Target: a density of 2.01 g/cm³ for Mg (hcp), within 0.01 g/cm³. Variable: pressure. Method: r2SCAN in GPAW 26.7.0. The calculations can be done at 0, 1.5, 3 and 6 GPa and at no other setting.

A first calculation at 3 GPa yields 1.91 g/cm³.

Because pressure raises the density and the current value is too low, the next setting to try is 6 GPa. This yields 2.01 g/cm³.

The tolerance is met. The search stops here.